Screening crystals that contain sulfur for a target value of the effective electron mass

Among 8 crystals that contain sulfur, one is sought whose effective electron mass equals 0.125 mₑ within 0.030 mₑ. The candidates are calculated one after the other with vdW-DF-C09 in SIESTA. Prior to the calculations, each crystal structure had been relaxed with PBEsol.

Earlier calculations give the following values of band gap for the candidates.

```
candidate    structure  band gap (eV)
MgZn4Se4S          R3m            1.6
Rb2S              Pnma            2.1
ZnS             P6_3mc            2.4
Cs2S              Pnma            2.2
Li2S              Pnma            3.8
Na2H6SeSO10         P1            4.0
Ag2H6SeSO10         P1            1.6
Zn5Te4S            R3m            0.7
```

Since earlier results for crystals that contain sulfur show that a larger band gap mostly accompanies a larger effective electron mass, this relation serves as a guide in choosing among the candidates.

The first crystal calculated is Rb2S, with a result of 0.285 mₑ. As the value exceeds the target, the next candidate should have a smaller band gap. This is MgZn4Se4S, at 1.6 eV, which gives 0.127 mₑ. This lies within the tolerance, and the crystal is accordingly the one sought.